Which biaxial strain in the (0001) plane gives ZrSnSe4 (P-3m1) a density of 5.504 g/cm³? A deviation of up to 0.020 g/cm³ is accepted. The density is calculated with r2SCAN+D3(BJ) in GPAW. Runs are possible only at -2, -1, 0, +1 and +2 %.

Start at 0 %. This gives 5.647 g/cm³. Current value: too high. Because stretching a crystal usually lowers its density, we move to +1 %. Result: 5.571 g/cm³. Assuming a straight line through the last two runs, the target falls at about +1.9 %. The nearest setting, +2 %, gives 5.497 g/cm³. Close enough to the target of 5.504 g/cm³. The search ends after three runs.